In this exercise, the pressure is varied until the lattice parameter a of Fe7NiPt8 (Cmmm) lies within 0.01 Å of 10.69 Å. The lattice parameter a is calculated with PBEsol in VASP. Keep in mind that calculations are possible at 0, 4, 8 and 16 GPa only.

We start at 0 GPa and obtain 10.75 Å.

So far the result is too high, and it is known that pressure usually shortens the lattice parameters. The search therefore continues with 4 GPa and obtains 10.69 Å.

With this, the result is within the tolerance and we stop after two runs.